Goal: a mean nearest-neighbour distance of 2.716 Å (within 0.003 Å) for BaClF (P4/nmm), reached by changing the thickness of a film with (100) faces. Calculations were done with PBEsol in GPAW 26.7.0. Runs were only possible at 4.3, 6.5, 8.7 and 10.9 Å.

At 4.3 Å, the first calculation gave 2.695 Å.

After the first run at the end of the range gave too low a value, the only settings left were on one side of it. We ran 6.5 Å next. The result was 2.718 Å. This was within the tolerance, so the search ended after two runs.